For SiSnC2 (P3m1), the biaxial strain in the (0001) plane is varied until the mean nearest-neighbour distance is 1.983 Å within 0.001 Å. Each run is a PBE calculation in GPAW 26.7.0. We can run at -1.6, -0.8, 0, +0.8 and +1.6 %, nothing in between.

Run one is at −0.8 % and gives 1.981 Å.

Stretching a crystal usually moves its atoms apart. With the current value too low, that points to 0 %, which gives 1.987 Å. No setting meets the target of 1.983 Å. The results of −0.8 % and 0 %, neighbouring settings, lie on either side of it, but neither is within the tolerance. Closest is −0.8 %, with 1.981 Å. A straight line between the two results reaches 1.983 Å at about −0.53 %.